The aim is to find the pressure at which the minimum optical phonon frequency of Mg (hcp) reaches 134.0 cm⁻¹, within 0.3 cm⁻¹. Calculations with LDA in SIESTA are used to answer this. Calculations are available only at the settings 0, 0.5, 1 and 2 GPa.

Starting at 0 GPa, the calculation produces 129.5 cm⁻¹. The result of the first run, made at an end of the range, is too low. Only settings on one side are left, and 1 GPa comes next, giving 134.6 cm⁻¹.

Since the results at 0 GPa and 1 GPa fall on opposite sides of the target, a run at 0.5 GPa, which lies between them, comes next. It yields 133.0 cm⁻¹. Although the target of 134.0 cm⁻¹ lies between the results for 0.5 GPa and 1 GPa, which are adjacent settings, neither result is within the tolerance. Of the two, 1 GPa comes closest, giving 134.6 cm⁻¹. Interpolating linearly between them, the target would be reached at about 0.81 GPa.